The workflow calculates the mean nearest-neighbour distance of 11 crystals that contain cobalt, one at a time. It stops when a result lies within 0.0200 Å of 2.4243 Å. The calculations use PBEsol in the unnamed code.

The following table lists the mean atomic mass of the candidates, which is already known.

```
candidate  structure  mean atomic mass (u)
Al8CoNi3       Pm-3m                  37.6
MnCoB2         I-4m2                  33.9
Mn2Fe2Co        C2/m                  56.1
CoNiSi4         C2/m                  38.3
Zn3CoO4           Pm                  39.9
CoRu          P4/mmm                  80.0
CoPdSi2         P2_1                  55.4
MnCoSn      P6_3/mmc                  77.5
AlGaCo2      Heusler                  53.6
CoNiGe2       P4/mmm                  65.7
CoRuSi2       P4/mmm                  54.0
```

In earlier results for crystals that contain cobalt, the mean atomic mass and the mean nearest-neighbour distance mostly rise together. Candidates with a higher mean atomic mass are therefore expected to have a larger mean nearest-neighbour distance. This guides the choice.

CoRu is calculated first. It gives 2.5471 Å. Since the value is too high, the next crystal needs a lower mean atomic mass. CoNiGe2 has a mean atomic mass of 65.7 u. Its calculated value is 2.5059 Å. A linear estimate from the last two results points to a mean atomic mass of about 37.4 u. The closest remaining candidate is Al8CoNi3, with 37.6 u. Its result is 2.4230 Å. This is the crystal the search was looking for. It was found after three runs.